A crystal with a target maximum zone-centre phonon frequency without LO shift from a set of crystals of space group F-43m

Target: a maximum zone-centre phonon frequency without LO shift of 1527 cm⁻¹, within 10 cm⁻¹, among 15 crystals of space group F-43m. Each candidate is calculated in turn with PET-OMat-S in UPET 0.3.1. Each candidate's mean atomic mass is already available, as listed below.

| candidate | mean atomic mass (u) |
|---|---|
| GaW4S8 | 81.7 |
| LaScCrGa6 | 72.7 |
| TiIrWMo | 130.0 |
| CsCuMoS4 | 60.1 |
| SrLiTiH6 | 16.5 |
| MgSc4CdSe8 | 67.7 |
| ZrTiIrMo | 106.8 |
| AlFeNiPt | 84.2 |
| InNiCuAg | 86.2 |
| Sc4MnZnSe8 | 66.6 |
| LiNdMgHg | 94.0 |
| ZrHfAlCu | 90.1 |
| YMgAuSn | 107.2 |
| LuYCo4 | 83.3 |
| LaLuCrGa6 | 87.1 |

In crystals of space group F-43m, earlier results link a higher mean atomic mass mostly to a lower maximum zone-centre phonon frequency without LO shift. This trend guides which candidate comes next. The maximum zone-centre phonon frequency without LO shift of LuYCo4, the first candidate, comes out as 248 cm⁻¹. The result is too low. Next is SrLiTiH6, whose mean atomic mass is lower (16.5 u), giving 1531 cm⁻¹. This crystal satisfies the target within tolerance and is the one sought.